We want the uniaxial stress of Co2Cu2Ag (C2/m) to equal −0.43 GPa, within 0.08 GPa. The setting we vary is the strain along [001] under uniaxial stress. Each run is an EAM calculation in LAMMPS. Keep in mind that only a few settings are available. They are -2, -1, +1 and +2 %.

At +2 %, the first calculation yields 0.72 GPa. The current value is too high. Here the physics helps, since more stretching needs more tensile stress. The next setting is therefore −1 %. It gives −0.42 GPa. This value lies within the tolerance. The search ends after two runs.